### Finding the strain along [11-20] under uniaxial stress that gives Te (P3_121) the wanted density

The question was which strain along [11-20] under uniaxial stress brings the density of Te (P3_121) to 6.63 g/cm³, give or take 0.01 g/cm³. I answered it with PBE+D3(BJ) runs in Quantum ESPRESSO. Keep in mind that the settings are limited to -1.5, -0.75, 0, +0.75 and +1.5 %.

At 0 %, the result was 6.67 g/cm³. The value is too high. From physics, stretching a crystal usually lowers its density. So the next run uses +0.75 %. The result is 6.65 g/cm³. A straight line through the two latest results hits the target near +1.50 %. The nearest setting is +1.5 %, and there the result was 6.63 g/cm³. This lies within the tolerance of the target. The search took three runs.